The strain along [0001] under uniaxial stress at which LaTa3Pb3O12 (R3m) reaches a target band gap

The question was at which strain along [0001] under uniaxial stress the band gap of LaTa3Pb3O12 (R3m) comes to 2.966 eV, within 0.004 eV. We answered it with PBEsol calculations in VASP. Calculations are available only at -1, 0, +1 and +2 %.

At +1 %, the first calculation gave 2.955 eV. The value was too low, but one run cannot show the direction. We therefore ran a second calculation at −1 % and obtained 2.878 eV.

The last step went the wrong way, so the next run was at +2 %, on the other side. It gave 2.975 eV. The search ends without a suitable setting. The neighbouring settings +1 % and +2 % bracket the target of 2.966 eV. Both results lie outside the tolerance. The nearer result is 2.975 eV, obtained at +2 %. Linear interpolation places the target at about +1.6 %.

The table that follows reports each run in the order of calculation.

| strain (%) | band gap (eV) |
|---|---|
| 1 | 2.955 |
| −1 | 2.878 |
| 2 | 2.975 |